Which strain along [0001] under uniaxial stress gives GaInP2 (P3m1) a band gap of 1.406 eV, to within 0.010 eV? We find out by calculating with HSE06@PBE in GPAW. We take the crystal structures as relaxed beforehand with PBEsol, and compute everything here on top of them. The runs are limited to 0, +1.2, +2.4 and +3.6 %, and nothing in between.

At +2.4 %, our first calculation gives 1.306 eV. That is too low, and one run doesn't tell us which way to go, so we try +1.2 % next, which gives 1.379 eV. The last step helps but doesn't reach the target, so we continue to 0 %. That gives 1.411 eV. That is within the tolerance, so we stop here after three runs. An interpolation between the runs gives about +0.19 % for exactly 1.406 eV.